We look for the pressure that gives Cs4Au6S5 (P31m) an effective hole mass of 2.39 mₑ, within 0.02 mₑ, using r2SCAN calculations in the unnamed code. The available runs cover 0, 0.5, 1 and 2 GPa and nothing in between.

At 0.5 GPa, the first calculation yields 2.50 mₑ. The result lies above the target, and one run cannot tell whether to raise or lower the setting. A second run at 1 GPa probes this and gives 2.39 mₑ. This result falls inside the tolerance, and the search stops here.